Finding a target electron affinity among films that contain oxygen

I looked for a crystal with an electron affinity of 3.77 eV, within 0.10 eV, among 12 films that contain oxygen, working through them one at a time with LDA in VASP. The crystal structures themselves had been relaxed beforehand with r2SCAN. Earlier calculations give the band gap for every candidate, and I have collected these in the following table.

```
candidate        crystal structure    film  band gap (eV)
SrCaTi2O6(100)               I-42m  10.8 Å          2.485
Y2Si2O7(010)                P2_1/c  16.2 Å          4.055
HfO2(001)                   P2_1/c  13.1 Å          3.638
TaAlO4(110)                 I4_1md   6.9 Å          3.263
NbCrO4(100)                  I-4m2   7.7 Å          0.165
Ge2SnO6(001)                  C2/c   7.9 Å          0.996
CO2(100)                  P4_12_12   4.0 Å          4.639
NbVBi2O8(100)                I-4m2  11.1 Å          2.516
HfSnO4(110)                 I4_1md   4.8 Å          2.304
SiO2(100)                 I4_1/amd   7.0 Å          4.434
NaBrO3(001)                  P2_13  13.3 Å          4.431
Na3In2CoO6(010)               C2/m  14.1 Å          0.516
```

In earlier results for films that contain oxygen, the ones with a larger band gap mostly have a smaller electron affinity, so I picked candidates with that in mind.

1. The search began with TaAlO4(110), at 4.97 eV.
2. That is too high, so next I took a crystal with a larger band gap: CO2(100), whose band gap is 4.639 eV. It gave 3.63 eV.
3. On a straight line through the previous two points the target falls at a band gap of about 4.495 eV. Taking the nearest candidate left, SiO2(100) (4.434 eV), gave 2.98 eV.
4. The result for SiO2(100) moved away from the target, against the rule of thumb, so the band gap is clearly not all that counts. I carried on with the search from there. To bring the value up, the next candidate needed a smaller band gap, so I took HfO2(001) (3.638 eV), which gave 3.77 eV.

This is therefore the crystal the search was meant to find, reached after four runs.